The question is at which pressure the density of RuO4 (C2/c) reaches 4.77 g/cm³, within 0.04 g/cm³. This is answered by calculations with vdW-DF-C09 in SIESTA. Calculations can be carried out at 0, 2, 4, 6 and 8 GPa only.

Starting at 0 GPa, the result is 3.91 g/cm³. The value so far is too low. Since pressure raises the density, the next run uses 4 GPa, which gives 4.44 g/cm³. A straight line through the last two runs reaches the target at about 6.5 GPa. The nearest available setting is 6 GPa, which gives 4.61 g/cm³. From a straight line through the two most recent results, the target should be met near 7.9 GPa. The run was made at 8 GPa, the nearest possible setting, giving 4.75 g/cm³. The target of 4.77 g/cm³ is thus met within tolerance, and the search stops here.